## Picking out a crystal of wanted density from crystals of space group C2/m

The goal is a density of 5.548 g/cm³, within 0.200 g/cm³, among 12 crystals of space group C2/m. Each candidate is calculated in turn, using PET-OMat-S in UPET 0.3.1.

Known values of mean atomic mass for all candidates:

```
candidate	mean atomic mass (u)
SrLaPd4As4	95.2
YGaInN3	52.6
WMo6	108.5
Fe5Co2	56.7
AlIn2Cu3O6	45.3
LiTa2AgTe6	124.2
YSc6GaN8	33.8
Y2Al4GaInN8	36.4
Ta7NbC8	91.0
Ge3C	57.5
Zr2HfVN4	58.5
Ag	107.9
```

Earlier results for crystals of space group C2/m show that those with a higher mean atomic mass mostly have a higher density. This guides the choice of candidates.

We start with SrLaPd4As4, which gives 7.830 g/cm³.

With the result too high, we turn to Zr2HfVN4, which has a lower mean atomic mass (58.5 u). Result: 8.583 g/cm³.

Against expectation, Zr2HfVN4 took the value away from the target. Clearly more than mean atomic mass matters here, and the search goes on. With the result too high, we turn to YSc6GaN8, which has a lower mean atomic mass (33.8 u). Result: 4.758 g/cm³.

A linear estimate based on the last two results gives a mean atomic mass of about 38.9 u. Of the remaining crystals, Y2Al4GaInN8 is closest at 36.4 u, and its result is 5.615 g/cm³.

Here the search ends, since this is the crystal that was looked for.